Among 14 crystals of four elements, one with a volume per atom of 17.223 Å³ is sought. The tolerance is 0.200 Å³. Candidates are calculated one after the other with PW91 in SIESTA.

Each candidate's mean atomic mass is given in the following table.

```json
[
  {"candidate": "Sc4AlInRu2", "structure": "Pmmm", "mean atomic mass (u)": 65.5},
  {"candidate": "Sc2AlBiO6", "structure": "R32", "mean atomic mass (u)": 42.2},
  {"candidate": "Ba2LiAgF6", "structure": "Fm-3m", "mean atomic mass (u)": 50.3},
  {"candidate": "HfGeSn2O8", "structure": "Immm", "mean atomic mass (u)": 51.4},
  {"candidate": "ZrTiSiGe", "structure": "Pm", "mean atomic mass (u)": 60.0},
  {"candidate": "VInAg2O5", "structure": "P4mm", "mean atomic mass (u)": 51.3},
  {"candidate": "Ba2ZrSnO6", "structure": "P4/mmm", "mean atomic mass (u)": 58.1},
  {"candidate": "Sr2ZrTiO6", "structure": "I4/m", "mean atomic mass (u)": 41.0},
  {"candidate": "Hf2TiVO8", "structure": "Cm", "mean atomic mass (u)": 48.6},
  {"candidate": "Sr2NbRuO6", "structure": "P4/mmm", "mean atomic mass (u)": 46.5},
  {"candidate": "ZrHfCoP", "structure": "P2_1/m", "mean atomic mass (u)": 89.9},
  {"candidate": "BaTi2PbO6", "structure": "P4/mmm", "mean atomic mass (u)": 53.6},
  {"candidate": "BaPbSO5", "structure": "Cm", "mean atomic mass (u)": 57.1},
  {"candidate": "YScAl2N4", "structure": "Pm", "mean atomic mass (u)": 30.5}
]
```

The candidates are crystals of four elements. For such crystals of four elements, earlier results link a higher mean atomic mass with a larger volume per atom in most cases. The choice relies on this link. A first calculation for Ba2ZrSnO6 gives 14.970 Å³. The result is too low. Next comes Sc4AlInRu2, with a higher mean atomic mass of 65.5 u. Its value is 18.903 Å³. The last two results define a straight line. It reaches the target at a mean atomic mass of roughly 62.3 u. ZrTiSiGe, at 60.0 u, is the nearest remaining crystal. It yields 17.147 Å³. The match is found. The search ends here, after three runs.